**Setting the in-plane stress of MgHgSe2 (R3m) through control of biaxial strain in the (10-10) plane**

The question addressed here is at which biaxial strain in the (10-10) plane the in-plane stress of MgHgSe2 (R3m) equals 0.573 GPa to within 0.100 GPa. Calculations with PBEsol in SIESTA 5.4.2 are used to answer it. The available runs are restricted to the settings -2, -1, +1 and +2 %.

The first run, at -2 %, gives -1.203 GPa. It is known that more stretching needs more tensile stress. With the present value too low, the appropriate next setting is -1 %, and it gives -0.611 GPa. A straight line through the last two runs reaches the target at about +1.0 %. The nearest available setting is +1 %, which gives 0.602 GPa. This meets the target within the tolerance, and the search is concluded.